### Adjusting the biaxial strain in the (001) plane to give Sn2P (I4_1/amd) a chosen density

The aim is a density of 6.27 g/cm³ for Sn2P (I4_1/amd), within 0.01 g/cm³, by changing the biaxial strain in the (001) plane. Each setting was calculated with PET-MAD-S 1.6, using UPET 0.3.1. One thing to be aware of is that the setting cannot be varied freely. Runs are possible at 0, +0.75, +1.5 and +2.25 % and at no other values.

Starting at 0 %, the value is 6.32 g/cm³. The current result is too high, and stretching a crystal usually lowers its density. Putting those two together, the next setting to try was +0.75 %. It gave 6.27 g/cm³. Since this is within the tolerance, the search is finished, with two runs in total.